# Setting the mean nearest-neighbour distance of PbSe (rock salt) through the strain along [111] under uniaxial stress

Here is the question. At which strain along [111] under uniaxial stress does the mean nearest-neighbour distance of PbSe (rock salt) reach 3.135 Å, within 0.001 Å? We answer it with B3LYP calculations in VASP. Nothing between the listed points is computed. The available settings are -3.6, -2.4, -1.2 and 0 %.

The search begins at 0 %, which gives 3.147 Å. Right now we are too high. From physics, stretching a crystal usually moves its atoms apart. So the next run should use -1.2 %. That run gives 3.142 Å. Draw a straight line through the last two runs. It hits the target at about -2.9 %. The nearest setting we can use is -2.4 %, and it gives 3.138 Å. Use the last two points for a linear estimate. That gives about -3.3 %. The available setting nearest to it is -3.6 %, with 3.135 Å. That is close enough to the target. The search took four runs.